Searching films with (010) faces for a given ionisation energy

Of 13 films with (010) faces, one is sought whose ionisation energy is 4.690 eV, within 0.090 eV. Runs use PBEsol in VASP 6.6.1, one candidate after another. From earlier calculations, the candidates have the following values of mean nearest-neighbour distance.

```
candidate	crystal structure	film	mean nearest-neighbour distance (Å)
GaAlSb2(010)	Pmc2_1	22.5 Å	2.6436
GaIn2AsP2(010)	Imm2	8.2 Å	2.4678
In4SbAsP2(010)	Cm	6.4 Å	2.5838
In3Sb2P(010)	Imm2	6.7 Å	2.6624
ScAlN2(010)	C2/m	7.6 Å	2.0154
CaMgC2N4(010)	C2/m	6.9 Å	1.4811
In2SbAs(010)	Cm	13.4 Å	2.6764
Na2CuF4(010)	P2_1/c	13.8 Å	2.0044
TiSiO4(010)	Cmmm	9.5 Å	1.8207
GaIn2As3(010)	Cc	12.6 Å	2.5051
Al5InAs6(010)	Cm	6.1 Å	2.4650
Na2Zn2S3(010)	P2_1/c	7.1 Å	2.3756
NbVO5(010)	Cm	3.7 Å	1.7485
```

Earlier results suggest a rule for films with (010) faces. Those with a larger mean nearest-neighbour distance mostly show a lower ionisation energy, and the next candidate is picked accordingly.

The search starts with CaMgC2N4(010), whose ionisation energy comes out at 5.008 eV.

That is too high, so next comes a crystal with a larger mean nearest-neighbour distance: NbVO5(010), at 1.7485 Å. It gives 6.845 eV.

NbVO5(010) does not follow the guide: its result is further off. Mean nearest-neighbour distance alone does not decide the matter, and the search continues. Since the value is too high, In3Sb2P(010) is chosen for its larger mean nearest-neighbour distance of 2.6624 Å. Its result is 4.798 eV.

Too high. The next candidate should have a larger mean nearest-neighbour distance, so In2SbAs(010) (2.6764 Å) is tried. It gives 4.689 eV.

In2SbAs(010) meets the target with 4.689 eV, after four runs.